At which strain along [001] under uniaxial stress does the mean nearest-neighbour distance of SiGeO4 (Cmmm) come to 1.820 Å, within 0.001 Å? I answered this with MACE-MPA-0 calculations in MACE. The settings are limited to -1.2, 0, +1.2 and +2.4 %, so any run has to use one of them.

I began with a run at 0 % and got 1.825 Å. The value so far is too high. Since stretching a crystal usually moves its atoms apart, I moved to −1.2 %, which gave 1.820 Å. Since this lies within the tolerance, no further runs were needed. The search took two runs in total.